We now seek, among 11 films that contain silicon, a crystal with an ionisation energy of 7.0 eV, allowing 0.1 eV. The ionisation energy is obtained with r2SCAN in VASP 6.6.1 for one candidate after another.

We begin from the mean nearest-neighbour distance of the candidates, available from earlier calculations and listed below.

```
candidate         crystal structure    film  mean nearest-neighbour distance (Å)
Y2Si2O7(010)                 P2_1/c  10.8 Å                                 1.73
ZnSiP2(110)                   I-42d   9.5 Å                                 2.24
MgSiO3(0001)                    R-3   9.1 Å                                 1.80
VCoSi(110)             half-Heusler   9.5 Å                                 2.27
Si2Ge2SnC(11-20)               P3m1   7.6 Å                                 2.16
Si2N2O(110)                  Cmc2_1  18.9 Å                                 1.66
GaSiO3(10-10)                 P-31m   8.1 Å                                 1.73
Cu2SiO4(101)                  I-42m   3.9 Å                                 1.69
TiSiO4(010)                    Cmmm   6.3 Å                                 1.78
Mg2Si(110)             antifluorite   6.7 Å                                 2.70
SiC(100)                       C2/m  19.9 Å                                 1.74
```

Among films that contain silicon, a larger mean nearest-neighbour distance has mostly gone together with a lower ionisation energy in earlier results, and the search makes use of this. The search starts with ZnSiP2(110). Its ionisation energy is 5.8 eV. To bring the value up, we move to a smaller mean nearest-neighbour distance and take MgSiO3(0001), at 1.80 Å. The calculation gives 5.2 eV. Contrary to the rule of thumb, MgSiO3(0001) lies further from the target. Evidently the mean nearest-neighbour distance is not the whole story, and we continue. Since the value is too low, the next candidate is Cu2SiO4(101), with a smaller mean nearest-neighbour distance of 1.69 Å. Its result is 7.0 eV. Since the result is within the tolerance, the search has found its crystal.